For WC (WC type), the pressure is adjusted until the calculated lattice parameter c lies within 0.0007 Å of 2.8229 Å. All runs use PBEsol in the unnamed code. Calculations are available only at the following settings: 0, 2.5, 5 and 7.5 GPa.

The search begins at 0 GPa, where the value obtained is 2.8274 Å.
The setting 2.5 GPa is chosen next, since the value so far is too high and pressure usually shortens the lattice parameters. The calculation at 2.5 GPa gives 2.8226 Å.
The result lies within the tolerance, so the search ends here.
By interpolation, the setting for exactly 2.8229 Å is about 2.34 GPa.